## Which of the crystals of space group P-4m2 has the wanted volume per atom

The aim is to find, among 12 crystals of space group P-4m2, a crystal whose volume per atom is 18.05 Å³, to within 0.90 Å³. Candidates are calculated one after the other using r2SCAN in VASP. Each candidate's mean atomic mass is already available, as listed here.

```
candidate      mean atomic mass (u)
AlGaIn2Sb2As2                    90
GaBSb2                           81
CdSnSb2                         119
YTaGa3Ag3                       100
AlGaIn2P4                        56
HfSnO4                           60
LiIn3Sb2Te2                     106
ZnCdTe2                         108
ZnSiP2                           39
MnFeNi3Pt3                      109
YAl2Ga3N6                        36
Al2GaInSb4                       91
```

Earlier results for crystals of space group P-4m2 show that those with a higher mean atomic mass mostly have a larger volume per atom, which helps guide the choice. First up is AlGaIn2P4, with a result of 22.89 Å³. That is too high, so the next candidate has a lower mean atomic mass: ZnSiP2, with 39 u. It gives 18.81 Å³. This crystal is within the tolerance, and the search is complete.